At which biaxial strain in the (001) plane does the mean nearest-neighbour distance of BAs (zinc blende) come to 2.082 Å, within 0.001 Å? This is determined with PET-OMAD-S in UPET. No settings other than 0, +0.75, +1.5 and +2.25 % were considered in the runs.

The first calculation, at 0 %, results in 2.069 Å.
The result is too low, and stretching a crystal usually moves its atoms apart. The next setting is therefore +1.5 %, for which 2.083 Å is obtained.
This result lies within the tolerance, so no further runs are made.
An interpolation between the runs gives about +1.393 % as the setting for exactly 2.082 Å.